## Step by step: reaching a chosen volume per atom in CrSBr (Pmmn) by changing the strain along [010] under uniaxial stress

Using rVV10 in the unnamed plane-wave code, we calculate the volume per atom of CrSBr (Pmmn) at several settings of the strain along [010] under uniaxial stress, looking for the one that gives 22.52 Å³ within 0.01 Å³. Runs are available at -3, -2, -1 and 0 % and at no other settings.

Starting at -2 %, the calculation returns 22.35 Å³. Our current value is too low. Because stretching a crystal usually gives it more volume, the next run uses 0 %, and the result is 22.52 Å³. We are now close enough to the target of 22.52 Å³, and the search is complete after two runs.